## The Young's modulus across crystals that contain aluminium and the choice of a candidate

We search 9 crystals that contain aluminium for a crystal with a Young's modulus of 144.74 GPa, accepting deviations up to 7.00 GPa. Each candidate is calculated separately with PET-OMat-S in UPET. The table below gives, for each candidate, the mean nearest-neighbour distance obtained in earlier calculations.

| candidate | mean nearest-neighbour distance (Å) |
|---|---|
| Ti4AlSiC2 (P-6m2) | 2.282 |
| Al3As2N (I-4m2) | 2.231 |
| AlGa3Sb2As2 (P1) | 2.542 |
| AlFeCo2 (P4/mmm) | 2.466 |
| TiAl2Ag (P4/mmm) | 2.813 |
| Sr2NbAlO6 (P4/mmm) | 2.103 |
| Al5Cu4Au (Cm) | 2.484 |
| AlCu7Ag8 (P3m1) | 2.674 |
| TiAl2Rh (R-3m) | 2.640 |

In earlier results for crystals that contain aluminium, those with a larger mean nearest-neighbour distance have mostly shown a lower Young's modulus, and the selection of candidates relies on this.

We begin with Sr2NbAlO6, and the calculation gives 259.70 GPa. To bring the value down toward the target, a crystal with a larger mean nearest-neighbour distance is chosen next: AlFeCo2, at 2.466 Å, which gives 251.41 GPa. Because the last result is too high, we move to TiAl2Ag, whose mean nearest-neighbour distance of 2.813 Å is larger. The calculation yields 142.94 GPa. That agrees with the target of 144.74 GPa closely enough, so this is the crystal in question, and the search stops.